**Setting the mean nearest-neighbour distance of WS3 (ReO3 type) through the biaxial strain in the (111) plane**

The aim is to find the biaxial strain in the (111) plane at which WS3 (ReO3 type) has a mean nearest-neighbour distance of 2.3103 Å, to within 0.0010 Å. Calculations use PBEsol in GPAW. Runs are possible only at -2.4, -1.2, 0, +1.2 and +2.4 %.

First run: 0 %, giving 2.3223 Å. The last result is too high, and stretching a crystal usually moves its atoms apart. The next setting is −1.2 %. It yields 2.3159 Å. From a straight line through the last two points, the target lies at about −2.3 %. The run at −2.4 % gives 2.3099 Å. This meets the target. At −2.4 % the value is 2.3099 Å. The search took three runs.